## Adjusting the biaxial strain in the (100) plane to give SiO2 (rutile) a chosen band gap

Here I looked for the biaxial strain in the (100) plane that gives SiO2 (rutile) a band gap of 7.275 eV, allowing a deviation of 0.050 eV. All runs used HSE06@PBE in GPAW 26.7.0. Before these calculations, the structures were relaxed with PBEsol, which is a different method from the one used for the values here. One thing to be aware of is that the setting cannot be varied freely. Runs are possible at -2, -1, 0, +1 and +2 % and at no other values.

I started at 0 %, which gives 7.514 eV. Too high so far. To see which way the value moves, a second run was made at +2 %, with the result 7.040 eV. Drawing a straight line through the last two results puts the target at roughly +1.0 %. The closest setting I could use is +1 %, and it gives 7.277 eV. That is within the tolerance, so the search stops here.